Among 10 crystals of three elements, I looked for one with an elastic constant C12 of 147 GPa to within 7 GPa, running LDA in GPAW 26.7.0 on one candidate after the other. Earlier calculations give the volume per atom for every candidate, listed below.

| candidate | structure | volume per atom (Å³) |
|---|---|---|
| ScPd2Sn | Heusler | 16.61 |
| HfTaC2 | P-3m1 | 11.94 |
| HfNbN2 | P4/mmm | 10.68 |
| LiPbBi | half-Heusler | 31.23 |
| ZrZnCu2 | Heusler | 13.86 |
| Ta3InC | Pm-3m | 15.57 |
| InBP2 | P-4m2 | 17.09 |
| YPtSb | half-Heusler | 22.58 |
| MgHgS2 | P3m1 | 23.26 |
| TiTaMo2 | Heusler | 15.42 |

In earlier results for crystals of three elements, the volume per atom and the elastic constant C12 mostly move in opposite directions. A larger volume per atom therefore points to a lower elastic constant C12, and that guides the choice.

1. For Ta3InC, the first candidate, the result is 207 GPa.
2. The result is above the target, so I moved to a crystal with a larger volume per atom, namely YPtSb at 22.58 Å³. It gives 81 GPa.
3. A straight line through the last two results puts the target at a volume per atom of about 18.91 Å³. Of the remaining candidates, InBP2 comes closest with 17.09 Å³, and it gives 44 GPa.
4. This run on InBP2 did not follow the expected trend, so the volume per atom is not the only thing that counts. The search continues. To bring the value up, the next candidate has a smaller volume per atom: ScPd2Sn (16.61 Å³). The result is 146 GPa.

The search ends with ScPd2Sn, whose value of 146 GPa is within tolerance. It took four runs.